The band gap of KF (rock salt) as a function of thickness of a film with (001) faces

At what thickness of a film with (001) faces is the band gap of KF (rock salt) equal to 5.364 eV, within 0.002 eV? We settle this with PBEsol calculations in VASP 6.6.1. In this set of calculations, runs are possible at 5.3, 10.6, 15.9 and 21.2 Å and nowhere in between.

Our first calculation is at 5.3 Å, and it gives 5.206 eV. We started at the edge of the range and landed too low. From here the search can only go one way, so we try 15.9 Å. This gives 5.359 eV. Still short of the target, so we push on to 21.2 Å, which gives 5.364 eV. That is within the tolerance, so the search ends here after three runs.